## What biaxial strain in the (0001) plane gives GaAuTe2 (P3m1) the mean nearest-neighbour distance we want?

We want the biaxial strain in the (0001) plane at which GaAuTe2 (P3m1) has a mean nearest-neighbour distance of 2.6541 Å, to within 0.0020 Å, and we find it with PET-MAD-S 1.6 calculations in UPET. Results can be obtained for -2, -1, 0, +1 and +2 % and nothing in between.

At 0 %, the first calculation comes out at 2.6612 Å. With the current value too high, we can use a simple physical fact. Stretching a crystal usually moves its atoms apart. Following this, the search moves to -1 % and obtains 2.6535 Å. This is close enough to the target of 2.6541 Å, and the search stops.